LDA calculations in PySCF 2.15.1 are used to find the share of Se replaced by S at which the band gap of Ge2TeSe (single layer) equals 0.543 eV to within 0.006 eV. All calculations start from structures previously relaxed with PBEsol. Runs are available at 0, 25, 50, 75 and 100 % and at no other settings.

The first run, at 0 %, gives 0.507 eV. With the starting setting at the edge of what is available and its result below the target, the search can only proceed in one direction. It moves to 50 %, where the calculation returns 0.565 eV. From the last two results, a linear estimate places the target at roughly 31 %. The run at 25 %, the nearest available setting, yields 0.542 eV. The result is close enough to the target of 0.543 eV, and no further runs are needed.